The aim is to find the pressure at which the band gap of TiSnS4 (I-4m2) reaches 0.40 eV, within 0.01 eV. Calculations with PBE in GPAW answer this. Only the settings 0, 1.5, 3 and 4.5 GPa are accessible in the calculations.

At 0 GPa, the result is 0.48 eV. The first run was made at an extreme setting. Its result was too high. This left only the settings on one side as candidates. The next choice was 1.5 GPa, which gave 0.47 eV.

The last step went the right way but not far enough. The next run is at 4.5 GPa, further on. It gives 0.28 eV. A straight line through the last two runs reaches the target at about 2.6 GPa. The nearest available setting is 3 GPa, which gives 0.40 eV. This value is within the tolerance. The search ends after four runs.